## Strain along [010] under uniaxial stress and the density of Ba3Ti2SnO9 (Cmm2)

Target: a density of 6.491 g/cm³ within 0.005 g/cm³ for Ba3Ti2SnO9 (Cmm2). Variable: strain along [010] under uniaxial stress. Calculations: PBEsol, GPAW 26.7.0. Runs can be made only at -1.2, 0, +1.2 and +2.4 %.

The first run is at 0 % and gives 6.455 g/cm³.

It is known that stretching a crystal usually lowers its density. With the value too low, the search moves to -1.2 %, which gives 6.488 g/cm³.

That meets the target of 6.491 g/cm³ within the tolerance, so no further run is needed.